Our target is a volume per atom of 8.38 Å³ for LiAlO2 (R-3m), within 0.02 Å³. We vary the biaxial strain in the (11-20) plane and calculate each setting with PBE in CP2K. The answer has to come from a fixed set of settings, because runs are possible only at -0.8, 0, +0.8 and +1.6 %.

The first run, at 0 %, gives 8.26 Å³. The last value is too low, and stretching a crystal usually gives it more volume. So we step to +0.8 %, where the calculation returns 8.38 Å³. We are now within the tolerance, so no further run is needed. The search takes two runs in total.